## Search among crystals that contain tin for a target band gap

Objective: identify which of 10 crystals that contain tin has a band gap of 0.495 eV, within 0.100 eV. The band gap is calculated for one candidate at a time with r2SCAN in the unnamed code. The candidates and their mean nearest-neighbour distance, as obtained in earlier calculations:

<table>
<tr><th>candidate</th><th>mean nearest-neighbour distance (Å)</th></tr>
<tr><td>GeSn (Imm2)</td><td>2.622</td></tr>
<tr><td>Si3Ge4Sn (P-4m2)</td><td>2.441</td></tr>
<tr><td>ZnCdSnO4 (Pmma)</td><td>2.030</td></tr>
<tr><td>Li4Cd2GeSnS8 (Pm)</td><td>2.363</td></tr>
<tr><td>HfSiSn2O8 (Pm)</td><td>1.939</td></tr>
<tr><td>LiAgAuSn (F-43m)</td><td>2.859</td></tr>
<tr><td>InCuAuSn (P3m1)</td><td>2.678</td></tr>
<tr><td>Sn3PbSeS3 (P4/mmm)</td><td>2.952</td></tr>
<tr><td>AgAuSn (R3m)</td><td>2.845</td></tr>
<tr><td>TiSnO4 (Pmmm)</td><td>1.990</td></tr>
</table>

Earlier results for crystals that contain tin show that those with a larger mean nearest-neighbour distance mostly have a smaller band gap. This guides the choice of candidates. Run 1, HfSiSn2O8: 2.701 eV. To lower the result, InCuAuSn is chosen, whose mean nearest-neighbour distance is larger (2.678 Å). Its value is 0.000 eV. The two most recent results, on a straight line, reach the target at a mean nearest-neighbour distance of approximately 2.543 Å. Calculated next: GeSn (2.622 Å), with 0.000 eV. To raise the result, Si3Ge4Sn is chosen, whose mean nearest-neighbour distance is smaller (2.441 Å). Its value is 0.437 eV. Si3Ge4Sn meets the target with 0.437 eV. The search required four runs.